**Finding a target electron affinity among films that contain hafnium**

Which of these 11 films that contain hafnium has an electron affinity of 1.7 eV, within 0.1 eV? To find out, we calculate the electron affinity candidate by candidate, with HSE06@PBE in GPAW. We take the crystal structures as relaxed earlier with r2SCAN.

The following table gives the band gap for each candidate, as obtained in earlier calculations.

```
candidate         crystal structure    film  band gap (eV)
HfGeO4(100)                    Cmmm   9.7 Å           2.43
HfO2(001)                  P4_2/mnm   8.0 Å           4.78
MgHfIn2O6(11-20)              P-3m1   3.5 Å           3.59
HfSe2(001)                   P2_1/c   6.6 Å           2.27
HfSiC2(11-20)                  P3m1   5.0 Å           1.15
Y2HfO5(001)                    Cmcm  16.1 Å           4.52
Hf2N2O(101)                  I4/mmm   3.7 Å           4.00
MgHf2O5(001)                   Cmcm  15.5 Å           5.20
ZrHfS4(100)                   I-4m2   5.1 Å           2.41
ZrHf3O8(100)                   Cmmm  10.3 Å           4.59
Sr2HfSiO6(110)                Fm-3m  10.9 Å           2.90
```

In earlier results for films that contain hafnium, crystals whose band gap is larger mostly have an electron affinity that is smaller. This gives us a reasonable order in which to try the candidates.

The calculation for MgHf2O5(001) comes first and gives 1.5 eV. The result is below the target. We therefore choose a candidate with a smaller band gap, namely ZrHf3O8(100) at 4.59 eV, and obtain 3.6 eV. The last two results give a linear estimate. The target should lie at a band gap of about 5.14 eV. Among those left, HfO2(001) is closest at 4.78 eV. It yields 1.7 eV. Since this falls within the tolerance, this crystal is the answer, found after three runs.